## Search among films that contain indium for a given ionisation energy

An ionisation energy of 5.40 eV, with a tolerance of 0.07 eV, is to be found among 13 films that contain indium. Each candidate is calculated separately with HSE06 in VASP 6.6.1. Structural relaxation was done separately with PBE, and the relaxed structures were used as input. Earlier calculations provide band gap for all candidates, as summarised below.

| candidate | crystal structure | film | band gap (eV) |
|---|---|---|---|
| Al4InAs2P3(010) | Cm | 8.0 Å | 2.1 |
| La2YSc3In3N9(010) | – | 7 Å, La at the surface | 2.1 |
| Ga4InAs5(100) | Imm2 | 8.3 Å | 1.7 |
| In2SbP(11-20) | P3m1 | 6.7 Å | 1.3 |
| In3SbP2(11-20) | P3m1 | 8.7 Å | 1.5 |
| YSc2InN4(110) | – | 10 Å, In at the surface | 1.0 |
| InCuSe2(100) | Pmn2_1 | 4.1 Å | 1.4 |
| GaIn2Sb3(100) | I-4m2 | 4.6 Å | 1.3 |
| Al2InSb2As(11-20) | P3m1 | 4.4 Å | 2.1 |
| CuInS2(110) | I-42d | 3.9 Å | 2.3 |
| GaInSb2(11-20) | R3m | 9.1 Å | 1.2 |
| ZnAlInS4(11-20) | R3m | 4.0 Å | 2.7 |
| AlInP2(11-20) | R3m | 4.0 Å | 2.8 |

Among films that contain indium, band gap and ionisation energy mostly rise together according to earlier results. This trend was used to pick the next candidate.

The search begins with In3SbP2(11-20). Its ionisation energy comes out as 5.32 eV.

As the result is below the target, Ga4InAs5(100) was chosen next for its larger band gap (1.7 eV). This gives 5.38 eV.

For Ga4InAs5(100), 5.38 eV is obtained, close enough to 5.40 eV, so the search ends after two runs.